# Tuning the minimum direct gap of ZrO2 (Pca2_1) by biaxial strain in the (001) plane

At which biaxial strain in the (001) plane does the minimum direct gap of ZrO2 (Pca2_1) reach 3.920 eV, within 0.008 eV? Calculations with vdW-DF-cx in VASP 6.6.1 answer this. The crystal structures were relaxed with r2SCAN before these calculations. The data set covers -2, -1, 0, +1 and +2 % and no other settings.

Run 1 is at 0 %. The result is 3.980 eV.

The result is above the target. A second run at -1 % shows the direction. It gives 3.922 eV. This is within the tolerance. The search ends here.